**ZrPbBr6 (single layer): ionisation energy controlled by biaxial strain in its plane**

For ZrPbBr6 (single layer), the biaxial strain in its plane is sought at which the ionisation energy equals 6.788 eV within 0.010 eV. All runs use PBEsol in Quantum ESPRESSO 7.5. Calculations are available only at the following settings: -3, -1.5, 0, +1.5 and +3 %.

A first calculation at +1.5 % returns 6.994 eV. Too high, and with only one point the trend is unknown. A run at +3 % gives 7.050 eV. Drawing a straight line through the two latest results puts the target near −4.0 %. At −3 %, the nearest setting, the result is 6.795 eV. The search is complete after three runs, since the result lies within the tolerance.

For reference, the runs appear here in the order in which they were made.

| strain (%) | ionisation energy (eV) |
|---|---|
| 1.5 | 6.994 |
| 3 | 7.050 |
| −3 | 6.795 |